Solving for strain along [001] under uniaxial stress at a prescribed density of BaS (rock salt)

Target: a density of 4.237 g/cm³ within 0.006 g/cm³ for BaS (rock salt). Variable: strain along [001] under uniaxial stress. Calculations: PET-MAD-S 1.6, UPET. Runs can be made only at -2, -1, 0, +1 and +2 %.

Run 1 (0 %): 4.253 g/cm³. Result so far: too high. Known relation: stretching a crystal usually lowers its density. Next setting accordingly: +2 %. Value: 4.194 g/cm³. The linear estimate is about +0.5 %, and the nearest setting available is +1 %. It gives 4.223 g/cm³. The target 4.237 g/cm³ falls between the results for 0 % and +1 %, which are adjacent settings. Both miss the tolerance. Closest: +1 %, at 4.223 g/cm³. A straight line between the two results crosses the target near +0.5 %.